Which of 11 films with (100) faces has an ionisation energy of 5.29 eV, within 0.10 eV? We calculate the ionisation energy with RPBE in GPAW 26.7.0, one candidate at a time. All structures were relaxed with PBEsol before these calculations. The table lists the band gap of every candidate, taken from earlier calculations.

```
candidate       crystal structure                     film  band gap (eV)
Al3GaO6(100)                    –  12 Å, Ga at the surface            3.8
ZnCl2(100)                 Pna2_1                    9.6 Å            3.4
AlFeF5(100)                  Immm                    7.2 Å            0.2
In2SeS(100)                Pmn2_1                    8.1 Å            1.0
K2PtH4(100)                I4/mmm                   14.2 Å            2.7
GaInTe5(100)                  I-4                   11.9 Å            1.0
Ga3InO6(100)                    –  12 Å, In at the surface            2.2
Sr2ZrTiO6(100)               I4/m                   11.2 Å            3.0
SiO2(100)                  Pna2_1                   10.2 Å            2.4
CuAgAs2S2(100)             Pmn2_1                    5.7 Å            1.1
NaAlSi(100)                P4/nmm                    4.1 Å            0.4
```

Earlier results on films with (100) faces guide the selection. Where the band gap is larger, the ionisation energy is mostly higher as well.

1. The first candidate is NaAlSi(100), with an ionisation energy of 3.13 eV.
2. Since the value is too low, we choose SiO2(100), whose band gap is larger at 2.4 eV. Its result is 6.78 eV.
3. The value is too high. Next comes In2SeS(100), with a smaller band gap of 1.0 eV, and it gives 5.33 eV.

This crystal is the one the search looks for, and the search ends after three runs.